# Finding the share of Mg replaced by Sn that gives MgZnSeS (P3m1) a chosen mean nearest-neighbour distance

Using PBE in the unnamed code, we search for the share of Mg replaced by Sn at which the mean nearest-neighbour distance of MgZnSeS (P3m1) comes to 2.4666 Å, allowing a deviation of 0.0050 Å. The setting must come from the list 0, 33.3, 66.7 and 100 %, as these are the only values at which a run is possible.

At 33.3 %, the starting point, the calculation yields 2.4773 Å.

The result lies above the target. Since a single run does not show the direction, we try 0 % next and obtain 2.4540 Å. The target 2.4666 Å falls between the results for 0 % and 33.3 %, which neighbour each other among the settings. Since neither result lies within the tolerance, the search ends with 33.3 % as the closest setting, at 2.4773 Å. A straight line between the two results reaches the target near 18 %.